At which share of Sn replaced by Hf does the band gap of SiGeSn2O8 (I-4) come to 2.335 eV, within 0.100 eV? Calculations with PBEsol in VASP answer the question. The data set contains runs at 0, 25, 50, 75 and 100 % only.

The search begins at 75 %, which gives 3.112 eV. The result exceeds the target. To learn which way to move, we add a run at 100 % and get 4.517 eV.

A linear estimate from the last two runs puts the target near 61 %. We run at 50 %, the closest setting available, and obtain 2.720 eV. That step points the right way but falls short, so we go further, to 25 %, which yields 2.037 eV. No setting meets the target. The results at 25 % and 50 %, two neighbouring settings, bracket 2.335 eV, but neither lies within the tolerance. The closest is 25 %, with 2.037 eV, and a straight line between the two results reaches the target at about 36 %.